# Selecting a crystal by minimum direct gap from crystals of space group P6_3/mmc

Of 8 crystals of space group P6_3/mmc, one is sought whose minimum direct gap comes to 1.072 eV, within 0.060 eV. Each candidate is calculated in turn with HSE06 in the unnamed code.

The table gives the formation energy of the candidates, known from earlier calculations.

```
candidate  formation energy (eV/atom)
ScAl3C3                         −0.49
YN                              −1.74
ScIn3C3                          0.49
LaN                             −1.34
ScGa3C3                          0.00
LuIn3C3                          0.46
YIn3C3                           0.44
Na2CO3                          −1.78
```

For crystals of space group P6_3/mmc, earlier results link a higher formation energy to a smaller minimum direct gap in most cases. The choice of the next candidate follows this trend. First comes LuIn3C3. Its minimum direct gap is 0.991 eV. The result is too low. A crystal with a lower formation energy follows, YIn3C3 at 0.44 eV/atom, and gives 1.095 eV. This crystal meets the target of 1.072 eV within the tolerance and is the one that was looked for.